For B2PN (Cm), the strain along [010] under uniaxial stress is to be found at which the mean nearest-neighbour distance equals 1.611 Å within 0.001 Å. Runs are made with r2SCAN+D3(BJ) in GPAW. Only the settings -1.5, -0.75, 0, +0.75 and +1.5 % can be used for runs.

Starting at −0.75 %, the calculation yields 1.606 Å. So far the value is too low. It is known that stretching a crystal usually moves its atoms apart, and the search is therefore moved to +0.75 %, where 1.616 Å results. From a straight line through the two latest points, the target is expected at about 0.00 %. A run at 0 %, the nearest possible setting, gives 1.611 Å. With this result inside the tolerance, the search is complete after three runs.